To find a crystal among 8 films with (10-10) faces that contain lead with a work function of 3.912 eV (within 0.030 eV), I calculated candidates one at a time using PBE in GPAW. Earlier calculations give the mean nearest-neighbour distance of every candidate, listed below.

| candidate | film | mean nearest-neighbour distance (Å) |
|---|---|---|
| Pt3Pb2Bi(10-10) | 11 Å, Bi at the surface | 2.797 |
| YSc3Pb2(10-10) | 9 Å, Y at the surface | 3.028 |
| Pt3Pb2Sb(10-10) | 11 Å, Sb at the surface | 2.799 |
| Pt3SnPb2(10-10) | 11 Å, Sn at the surface | 2.796 |
| Sc2Pb(10-10) | 9 Å, Sc at the surface | 3.006 |
| Fe3Si2Pb(10-10) | 7 Å, Pb at the surface | 2.395 |
| Sc3HfPb2(10-10) | 9 Å, Hf at the surface | 2.942 |
| PtPb(10-10) | 11 Å, Pb at the surface | 2.800 |

Among films with (10-10) faces that contain lead, a larger mean nearest-neighbour distance mostly goes with a smaller work function, at least in earlier results. That is a useful guide here.

Starting with Pt3SnPb2(10-10), the result is 4.337 eV. To bring the value down, Sc3HfPb2(10-10) is next, as its mean nearest-neighbour distance is larger (2.942 Å). The result is 3.898 eV. With that, the search is over, since this crystal meets the target within tolerance.